Goal for KI (rock salt): find the pressure that gives a volume per atom of 47.4 Å³, to within 2.0 Å³. Runs are done in the unnamed code at the PBE level. Calculations are limited to -1, 0, 3, 7, 15, 30, 50 and 100 GPa.

Beginning with 3 GPa, the value comes out at 38.6 Å³. Current value too low. As pressure lowers the volume per atom, 0 GPa is the setting to try now. It gives 46.3 Å³. Target reached, and the search ends after two runs.